Controlling the volume per atom of Cr4AlSnC2 (P-6m2) through the biaxial strain in the (0001) plane

Which biaxial strain in the (0001) plane brings the volume per atom of Cr4AlSnC2 (P-6m2) to 11.254 Å³, within 0.030 Å³, was established by successive PBEsol calculations with VASP 6.6.1. Only the settings -2.4, -1.2, 0 and +1.2 % can be examined, as the runs are restricted to these values.

The value obtained at +1.2 %, the starting point, is 11.796 Å³. Because stretching a crystal usually gives it more volume, a result that is too high points to the side of the range where -1.2 % lies, and the run at that setting gave 11.433 Å³. From the last two runs, a linear estimate puts the target at roughly -2.4 %. The closest setting that can be used is -2.4 %, where the value is 11.249 Å³. After three runs, the setting -2.4 % gives 11.249 Å³, which satisfies the target.